Question: which biaxial strain in its plane gives GaTe (single layer) a band gap of 1.525 eV, within 0.040 eV? It is answered by runs with PBEsol in VASP. The setting must be one of 0, +1.5, +3 and +6 %, as no other runs are possible.

At +3 %, the first run gives 1.206 eV.

Too low so far. A second run at +6 %, needed to see the direction, gives 0.694 eV.

The straight line through the last two points meets the target near +1.1 %. Next, then, is +1.5 %, with 1.411 eV.

The last step went the right way but not far enough, so the next run is at 0 %, further on. It gives 1.518 eV.

That result is close enough to the target of 1.525 eV, and the search stops after four runs.